Our target is a maximum zone-centre phonon frequency without LO shift of 159 cm⁻¹, with a tolerance of 7 cm⁻¹. The candidates are 9 crystals of space group Pm that contain tellurium. We compute their maximum zone-centre phonon frequencies without LO shift one by one with PET-MAD-S 1.6 in UPET 0.3.1.

Earlier calculations provide one number per candidate, the bulk modulus. The table shows them.

| candidate | bulk modulus (GPa) |
|---|---|
| Mg6TeSe3S2 | 48.16 |
| Cd6TeSe3S2 | 49.21 |
| ZnCd3Te4 | 39.76 |
| Zn3BeCd4Te8 | 42.53 |
| Ge4Te3Se | 30.60 |
| Zn8Te3Se3S2 | 57.59 |
| Cd4Te2SeS | 43.82 |
| Zn4TeSe2S | 59.22 |
| Ge5SnTe6 | 27.57 |

Earlier results give us a guide for crystals of space group Pm that contain tellurium. The bulk modulus and the maximum zone-centre phonon frequency without LO shift mostly rise together in them. So a higher bulk modulus points to a higher maximum zone-centre phonon frequency without LO shift.

A first calculation for Zn8Te3Se3S2 yields a maximum zone-centre phonon frequency without LO shift of 296 cm⁻¹. That value is too high. A lower bulk modulus should help, so we try ZnCd3Te4 (39.76 GPa). The result is 171 cm⁻¹. We are above the target. We therefore move to a lower bulk modulus. The candidate Ge4Te3Se has 30.60 GPa and gives 174 cm⁻¹. The rule of thumb fails for Ge4Te3Se. Its result lies further from the target. The bulk modulus is only a rough guide, and we continue. We are above the target. We therefore move to a lower bulk modulus. The candidate Ge5SnTe6 has 27.57 GPa and gives 161 cm⁻¹. This is within the tolerance. So this crystal is the one we were looking for.